This entry records a search among 9 crystals that contain cadmium for one with a band gap of 0.5 eV, within 0.1 eV. Candidates are calculated one after another with LDA, using Quantum ESPRESSO. These calculations start from structures that had already been relaxed with r2SCAN.

The table below gives the known mean atomic mass of every candidate.

| candidate | structure | mean atomic mass (u) |
|---|---|---|
| Mg3Cd3Te5Se | P3m1 | 94 |
| CdTiO3 | R-3 | 42 |
| MgZn2CdSi2O8 | C2 | 32 |
| AlInCd2O5 | P6_3/mmc | 50 |
| Mg4BeCdTe6 | Cm | 82 |
| Zr5CdPb3 | P6_3/mcm | 132 |
| Mg2CdSeS2 | Cmc2_1 | 51 |
| CdPb2SeS2 | I4/mmm | 112 |
| Cd2TeSe | P3m1 | 108 |

The choice is guided by earlier results for crystals that contain cadmium: in these, the band gap is mostly smaller where the mean atomic mass is higher.

Starting with CdTiO3, the result is 2.9 eV.

The value is above the target. The next candidate has a higher mean atomic mass: Cd2TeSe, at 108 u, which gives 0.0 eV.

A linear estimate from the last two results points to a mean atomic mass of roughly 97 u. The closest remaining candidate is Mg3Cd3Te5Se, at 94 u, which gives 0.5 eV.

With 0.5 eV, Mg3Cd3Te5Se meets the target of 0.5 eV. This required three runs in all.